### A search over the pressure for a wanted lattice parameter a of RuGe (P2_13)

The aim of this experiment is to find the pressure at which RuGe (P2_13) has a lattice parameter a of 4.8739 Å, with a tolerance of 0.0030 Å. The runs use MACE-MPA-0 in MACE. The possible settings for a run are limited to 0, 2, 4 and 8 GPa, so the answer has to be found among these values.

At 0 GPa, the starting point, the calculation gives 4.8914 Å. The present result is too high, and pressure usually shortens the lattice parameters. This points to 4 GPa as the next setting. There the value comes out at 4.8560 Å. From the last two results a linear estimate of 2.0 GPa follows. The nearest available setting to this is 2 GPa, which gives 4.8731 Å. The deviation from the target is now within the tolerance. The search therefore ends after three runs.